The aim was an effective hole mass of 1.71 mₑ for GaInO3 (P6_3/mmc), within 0.01 mₑ, by adjusting the biaxial strain in the (0001) plane. All runs were PBE calculations in GPAW. I should mention that the crystal structures were relaxed beforehand with PBEsol, not with the method used here. The set-up only allows runs at -2, 0, +1 and +2 %, so I can't check any intermediate values.

To begin with I did a run at 0 % and got 1.56 mₑ. This falls short of the target. With only one point it is unclear in which direction to move, so the next run was at -2 %, which gave 1.71 mₑ. That falls within the tolerance, so no further runs were needed.